Matching a wanted density within crystals of space group Fd-3m

The aim here is to find, among 12 crystals of space group Fd-3m, one with a density of 5.848 g/cm³ to within 0.200 g/cm³. Each candidate gets its own PET-MAD-S 1.6 calculation in UPET, one after the other. The mean atomic mass is already known for every candidate and is listed below.

| candidate | mean atomic mass (u) |
|---|---|
| VW | 117.4 |
| Ta2Pb2O7 | 80.8 |
| NaTl | 113.7 |
| Ta2Cd2O7 | 63.5 |
| Cu | 63.5 |
| La2Ti2O7 | 44.1 |
| ZrNbN2 | 53.0 |
| AlCd | 69.7 |
| WN2 | 70.6 |
| SiO2 | 20.0 |
| Ti2C | 35.9 |
| ZrHfC2 | 73.4 |

We lean on earlier results for crystals of space group Fd-3m, in which a higher mean atomic mass mostly goes together with a higher density. Starting with Ti2C, we get a density of 4.489 g/cm³. The value is too low, so we went for ZrNbN2, which has a higher mean atomic mass of 53.0 u. It gives 7.671 g/cm³. A straight line through the last two results puts the target at a mean atomic mass of about 43.2 u. Of the candidates left, La2Ti2O7 comes closest, with 44.1 u, and it gives 5.698 g/cm³. With 5.698 g/cm³, La2Ti2O7 meets the target, and the search ends after three runs.